# Uniaxial stress of Bi4AsIO4 (C2/m) as a function of strain along [001] under uniaxial stress

Target for Bi4AsIO4 (C2/m): uniaxial stress of -1.3 GPa, tolerance 0.1 GPa. The setting varied is strain along [001] under uniaxial stress. Calculations use PBEsol in CP2K. Only -1.5, -0.75, +0.75 and +1.5 % are open for calculation.

The starting run, at +0.75 %, yields 0.6 GPa.

Current result: too high. Because more stretching needs more tensile stress, -1.5 % is the setting to try next. The run gives -1.3 GPa.

Close enough to the target of -1.3 GPa. Search finished.